# Screening crystals of space group Cm that contain nitrogen for a specified lattice parameter b

With PBE+D3(BJ) in CP2K, 9 crystals of space group Cm that contain nitrogen are calculated one at a time until a lattice parameter b within 0.04 Å of 2.81 Å is found.

The mean atomic mass of each candidate is already known and is listed below.

```
candidate   mean atomic mass (u)
Al3In2As4N                 62.43
GaB3As2N2                  35.00
Al4B4P7N                   23.87
Ga2PN                      46.11
AlBN2                      16.45
Al3BN4                     18.47
Al2Ga3InN6                 38.50
Al4In4P7N                  49.88
Al3Ga2InN6                 34.94
```

Among crystals of space group Cm that contain nitrogen, earlier calculations indicate that a higher mean atomic mass usually goes with a larger lattice parameter b, and the search is guided accordingly.

First to be calculated is Al4In4P7N, with 3.94 Å.

Since the value lies above the target, Al3BN4 is chosen for its lower mean atomic mass of 18.47 u. Its result is 2.98 Å.

This is too high, so a crystal with a lower mean atomic mass is taken next: AlBN2, with 16.45 u. It gives 2.82 Å.

That identifies the crystal in question, and the search stops here.